This part of the data set looks for a crystal among 14 crystals that contain boron whose effective electron mass is 0.198 mₑ, to within 0.010 mₑ. Candidates are calculated one after the other with PBE in Quantum ESPRESSO. Values of the minimum direct gap for all candidates, taken from earlier calculations, appear in the following table.

| candidate | minimum direct gap (eV) |
|---|---|
| B2PN (P-4m2) | 0.5 |
| BP (wurtzite) | 2.7 |
| B3AsN2 (I-4m2) | 1.0 |
| AlGaBN3 (C222_1) | 3.5 |
| Ba3Mg2CdB3O9F3 (R3) | 3.7 |
| BaSrLi8B4O12 (Cmmm) | 4.1 |
| InB2PN2 (P3m1) | 0.3 |
| Na7AgB4O10 (P1) | 2.7 |
| GaB2P3 (I-4m2) | 0.5 |
| HgPb2B2O6 (R-3m) | 1.5 |
| GaBO3 (R-3c) | 3.8 |
| Al5BP6 (Cm) | 1.2 |
| GaBSbP (R3m) | 1.1 |
| AgBO2 (I-42d) | 1.6 |

The choice of candidates followed a trend seen in earlier results for crystals that contain boron, where a larger minimum direct gap mostly comes with a larger effective electron mass. Calculating B3AsN2 first yields an effective electron mass of 0.295 mₑ. Being above the target, this calls for a smaller minimum direct gap. The next candidate is therefore InB2PN2, whose minimum direct gap of 0.3 eV leads to 0.191 mₑ. With this the search ended, since this crystal meets the target of 0.198 mₑ, after two runs in total.